### Finding the biaxial strain in the (0001) plane that gives Mg2ZnCdO4 (P3m1) the wanted density

Question for this entry: at which biaxial strain in the (0001) plane does the density of Mg2ZnCdO4 (P3m1) come to 4.60 g/cm³ (within 0.01 g/cm³)? I answer it with r2SCAN runs in the unnamed code. For this, I am restricted to runs at -1.2, 0, +1.2 and +2.4 %.

The first run, at −1.2 %, gives 4.74 g/cm³. So far the result is too high. I know that stretching a crystal usually lowers its density, so the next setting to try was +1.2 %. It gave 4.64 g/cm³. The linear estimate from the last two runs is about +2.2 %. I used +2.4 %, the closest setting, and got 4.60 g/cm³. Good enough: the result is within tolerance, and I made three runs in total.